Finding the strain along [111] under uniaxial stress that gives CdO (rock salt) a desired volume per atom

For CdO (rock salt), the strain along [111] under uniaxial stress is sought at which its volume per atom comes to 13.131 Å³, within 0.005 Å³, by means of r2SCAN calculations performed with the unnamed code. Calculations are available only at 0, +0.8, +1.6 and +2.4 %, so the answer can be given only in terms of these settings.

A first calculation at 0 % gives a value of 13.027 Å³. The value obtained so far is too low, and since stretching a crystal usually gives it more volume, the next run was placed at +1.6 %, which gave 13.094 Å³. Drawing a straight line through the two most recent runs places the target at roughly +2.48 %, so the next run is made at the nearest available setting, +2.4 %, and gives 13.128 Å³. The result is thus within the tolerance, which concludes the search after three runs.